**Screening crystals that contain aluminium by maximum zone-centre phonon frequency without LO shift**

Among 10 crystals that contain aluminium, the task is to find one with a maximum zone-centre phonon frequency without LO shift of 1037 cm⁻¹, within 30 cm⁻¹. Candidates were run with vdW-DF-C09 in SIESTA 5.4.2, one by one. For reference, here is the mean nearest-neighbour distance of every candidate, taken from previous calculations.

| candidate | structure | mean nearest-neighbour distance (Å) |
|---|---|---|
| TaAl3 | I4/mmm | 2.72 |
| AlSb | zinc blende | 2.68 |
| AlPSe4 | I-4 | 2.30 |
| ScAlIn2O6 | R3 | 2.00 |
| ScAlBi2O6 | R3 | 2.05 |
| AlBPN | P-6m2 | 1.85 |
| Al3S4 | Fd-3m | 2.35 |
| Ba3Al2In2 | Immm | 3.09 |
| AlBSbN | P-6m2 | 2.02 |
| AlBAsN | P-6m2 | 1.89 |

The choice is guided by earlier results for crystals that contain aluminium. In these, crystals with a larger mean nearest-neighbour distance mostly have a lower maximum zone-centre phonon frequency without LO shift. First in line is AlBAsN. Its maximum zone-centre phonon frequency without LO shift is 945 cm⁻¹. That is too low, so a crystal with a smaller mean nearest-neighbour distance comes next: AlBPN, with a mean nearest-neighbour distance of 1.85 Å. It gives 1034 cm⁻¹. So this is the crystal we were after, and no further candidates need checking.